Strain along [100] under uniaxial stress as a control on the uniaxial stress of Sr2PbO4 (Pbam)

The study seeks the strain along [100] under uniaxial stress at which Sr2PbO4 (Pbam) has a uniaxial stress of −2.39 GPa, within 0.20 GPa. We run PBEsol in VASP to find it. Runs are available at -1.5, -0.75, +0.75 and +1.5 % and at no other setting.

We start at −0.75 % and obtain −1.14 GPa.

It is known that more stretching needs more tensile stress. As the present result is too high, the search continues with −1.5 % and finds −2.29 GPa. With this the search reaches −2.39 GPa within the tolerance and stops.